Among 10 films with (110) faces, a crystal with an ionisation energy of 5.93 eV, within 0.10 eV, was sought by calculating the ionisation energy of one candidate after another with LDA in Quantum ESPRESSO 7.5. The atomic positions and cell shapes had been optimized beforehand with r2SCAN. The table below lists the candidates together with their band gap, taken from earlier calculations.

| candidate | crystal structure | film | band gap (eV) |
|---|---|---|---|
| SnC(110) | zinc blende | 8.9 Å, H-capped | 1.75 |
| MgTe2(110) | Pa-3 | 12.4 Å | 0.89 |
| ZnO(110) | zinc blende | 11.3 Å | 1.07 |
| Ba2S3(110) | I4_1md | 8.3 Å | 2.02 |
| LaVO4(110) | I4_1/amd | 10.5 Å | 2.84 |
| CdSe(110) | zinc blende | 4.4 Å | 1.76 |
| SrCl2(110) | fluorite | 22.0 Å | 4.37 |
| GeO2(110) | I-42d | 9.0 Å | 2.27 |
| BP(110) | zinc blende | 9.6 Å | 0.37 |
| Na2PtH6(110) | Fm-3m | 7.7 Å | 3.52 |

Among films with (110) faces, a larger band gap has in earlier results mostly gone with a higher ionisation energy, which served as a guide in choosing the next candidate.

The first candidate is SnC(110), whose ionisation energy comes out as 4.67 eV. This is too low, so a crystal with a larger band gap is taken next: Na2PtH6(110), with a band gap of 3.52 eV. It gives 6.32 eV. Drawing a straight line through the last two points suggests a band gap of roughly 3.10 eV, and LaVO4(110), at 2.84 eV, is the closest candidate left. Its value is 7.41 eV. The outcome for LaVO4(110) runs counter to the expected trend, so the band gap cannot be the sole guide. As the value is above the target, CdSe(110) is chosen next for its smaller band gap of 1.76 eV, and it gives 5.95 eV. Its result meets the target of 5.93 eV within the tolerance, which identifies it as the crystal sought.